# Selecting one of the crystals of space group R3m by its density

The search covers 16 crystals of space group R3m. The goal is a density within 0.2 g/cm³ of 5.0 g/cm³, computed with PBE in VASP for one candidate after another.

The following table gives the mean atomic mass, already known, for each candidate.

```
candidate	mean atomic mass (u)
Zn3PbTe2Se2	102
MgSnTeC	71
Al4InN5	29
Al5Sb4P	65
Fe2SbAsO6	40
CrAuS2	78
AlAgAu	111
SnPb4SeS4	115
Y2Pt2BiSb	150
Ge3Sn3C2	75
Zr2Co2BiSb	105
BaHfNCl	91
GePbC2	76
CsGeI3	117
NaCu3SO	44
Mg2Zn2GeO5	33
```

In earlier results on crystals of space group R3m, the density was mostly higher for those with a higher mean atomic mass. This trend guides the choice.

We begin with Zn3PbTe2Se2. Its density comes out as 5.3 g/cm³. The result lies above the target. A crystal with a lower mean atomic mass comes next, BaHfNCl (91 u), and gives 7.4 g/cm³. Contrary to what its mean atomic mass suggests, the value for BaHfNCl moved away from the target. Factors other than the mean atomic mass matter, and the search goes on. Since the value exceeds the target, we pick Al5Sb4P, with a lower mean atomic mass of 65 u. Its result is 3.8 g/cm³. A linear estimate from the last two results places the target near a mean atomic mass of 74 u. The closest candidate left is Ge3Sn3C2, at 75 u, which yields 6.0 g/cm³. The last two results, joined by a straight line, point to a mean atomic mass of roughly 70 u. Among those left, MgSnTeC is closest at 71 u, and its result is 5.0 g/cm³. That matches the target of 5.0 g/cm³, and the search among the crystals stops here.